Mean nearest-neighbour distance of Cs2LiSbI6 (Fm-3m) as a function of pressure

This section describes a search for the pressure that brings the mean nearest-neighbour distance of Cs2LiSbI6 (Fm-3m) to 2.91 Å, within 0.01 Å. All runs use PBEsol in VASP 6.6.1. Runs can be carried out at 0, 1.5, 3 and 6 GPa only.

Starting at 0 GPa, the value obtained is 3.17 Å. At this stage the result is too high. It is known that pressure usually brings the atoms closer together. The search therefore moves to 3 GPa, where the calculated value is 3.01 Å. A straight line through the last two runs reaches the target at about 4.9 GPa. The nearest available setting is 6 GPa, which gives 2.91 Å. This result is within the tolerance, and the search ends after three runs.